We seek, among 8 crystals of space group R-3m that contain silver, a crystal whose longitudinal speed of sound is 4.34 km/s to within 0.05 km/s. Each candidate is calculated in turn using EAM in LAMMPS 22 Jul 2025.

Known values of the mean atomic mass for the candidates are as follows.

| candidate | mean atomic mass (u) |
|---|---|
| Cu3Ag2 | 81.28 |
| AgMo | 101.91 |
| CoCu2Ag | 73.47 |
| Co2Ni2Ag | 68.62 |
| Ag3Au2 | 143.51 |
| Ag4Pt | 125.31 |
| NiAgPt2 | 139.18 |
| Co4AgPd3 | 82.86 |

For crystals of space group R-3m that contain silver, earlier results indicate that the longitudinal speed of sound is mostly lower where the mean atomic mass is higher. The choice of candidates follows this trend.

1. Start with Ag4Pt. The result is 3.68 km/s.
2. The result falls short of the target. We therefore choose Co4AgPd3, whose mean atomic mass is lower (82.86 u), and obtain 5.11 km/s.
3. Linear estimate from the last two points: a mean atomic mass of about 105.72 u. The closest remaining candidate is AgMo, at 101.91 u, which gives 4.33 km/s.

The condition is satisfied, and the search is complete after three runs.